Question: which of 10 films that contain aluminium reaches an ionisation energy of 5.722 eV, to within 0.070 eV? Candidates are run one after another with PBEsol in VASP.

The band gap of every candidate is already known from earlier calculations:

| candidate | crystal structure | film | band gap (eV) |
|---|---|---|---|
| AlAs(10-10) | wurtzite | 10.4 Å | 1.482 |
| Al2O3(0001) | R-3c | 17.4 Å | 4.946 |
| AlIn2N3(100) | Cmc2_1 | 5.1 Å | 0.388 |
| Al2Ga3Sb3As2(010) | Cm | 8.4 Å | 0.741 |
| AlGa2In2P5(010) | Imm2 | 7.9 Å | 1.060 |
| TaAlO4(001) | C2/m | 18.4 Å | 3.809 |
| Al3In2AsP4(100) | Imm2 | 4.0 Å | 1.996 |
| AlIn2AsP2(010) | Cm | 8.2 Å | 1.245 |
| AlGa4Sb5(100) | Imm2 | 8.7 Å | 0.563 |
| AlGa4Sb2As3(11-20) | R3m | 8.3 Å | 0.749 |

The choice is guided by earlier results for films that contain aluminium, where the ionisation energy is mostly higher when the band gap is larger.

The search begins with AlAs(10-10), at 5.379 eV.

Too low. We move to a larger band gap and try Al3In2AsP4(100) (1.996 eV), which gives 5.740 eV.

This crystal is the one we were after, and the search ends.